Using the unnamed code with PBEsol, the ionisation energy is calculated for one of 11 films with (110) faces that contain oxygen after another, until one comes within 0.2 eV of 5.3 eV.

Here are the candidates together with their band gap, as found in earlier calculations.

| candidate | crystal structure | film | band gap (eV) |
|---|---|---|---|
| Ba4P2O(110) | Cmce | 6.5 Å | 0.9 |
| LaSO(110) | Cmce | 10.7 Å | 1.7 |
| SiO2(110) | C222_1 | 4.3 Å | 5.5 |
| Mn2As2O7(110) | C2/m | 5.2 Å | 1.2 |
| Lu2Si2O7(110) | C2/m | 5.3 Å | 3.5 |
| ThGeO4(110) | I4_1/amd | 12.8 Å | 3.5 |
| HfSiO4(110) | I4_1/amd | 4.7 Å | 4.0 |
| MgSiO3(110) | Cmcm | 5.2 Å | 3.6 |
| Sr2HfSiO6(110) | Fm-3m | 8.2 Å | 1.3 |
| NiWO4(110) | P2/c | 7.1 Å | 0.3 |
| YTaO4(110) | C2/c | 14.2 Å | 3.9 |

The choice here is guided by earlier results for films with (110) faces that contain oxygen, where a larger band gap has mostly come with a higher ionisation energy. The first candidate is Ba4P2O(110), and its ionisation energy comes out as 2.5 eV. That is too low, so the next candidate has a larger band gap: Lu2Si2O7(110), with 3.5 eV. It gives 6.4 eV. That is above the target. Next comes Sr2HfSiO6(110), with a smaller band gap of 1.3 eV, and it gives 5.2 eV. This crystal is within the tolerance, and the search is complete.